Adjusting the lattice parameter a of SiO2 (rutile) by pressure

For SiO2 (rutile), the task is to locate the pressure that gives a lattice parameter a of 4.1460 Å, with a tolerance of 0.0030 Å. The runs are done with PBEsol in GPAW. The calculations can only be run at the following settings: 0, 3, 6, 9 and 12 GPa.

A first calculation at 0 GPa yields 4.2099 Å. Our current result is too high. We know from physics that pressure usually shortens the lattice parameters. This points to 3 GPa as the next setting, and the calculation gives 4.1926 Å. The linear estimate from the last two runs is about 11.1 GPa. The nearest available setting is 12 GPa, and there the value is 4.1471 Å. This result is close enough to the target of 4.1460 Å, and the search stops after three runs.